# Selecting from crystals of space group Cm by formation energy

Among 12 crystals of space group Cm, we look for a formation energy of -2.052 eV/atom, to within 0.100 eV/atom, running PBE in CP2K 2026.2 for one candidate after another. Earlier calculations give the volume per atom of each candidate:

| candidate | volume per atom (Å³) |
|---|---|
| TaNbBi2 | 23.70 |
| NaLiAlCoO4 | 9.10 |
| Si3Sn5C2 | 21.50 |
| TiSiAs2O | 17.90 |
| ScInO3 | 13.11 |
| YGaN2 | 14.47 |
| Ti2FeSeS3 | 16.02 |
| Ga3AlN4 | 11.58 |
| In5Ag4Sn3 | 23.90 |
| AlGa2As3 | 23.84 |
| Al5InAs2P4 | 22.66 |
| Si3GeSn4 | 28.61 |

Earlier results for crystals of space group Cm show that those with a larger volume per atom mostly have a higher formation energy. This guides the choice.

With Si3Sn5C2 as the starting point, the result is 0.460 eV/atom. Above target, so the search moves to a smaller volume per atom: NaLiAlCoO4 at 9.10 Å³ gives -1.986 eV/atom. That matches the target of -2.052 eV/atom, so this is the crystal the search was looking for. Total: two runs.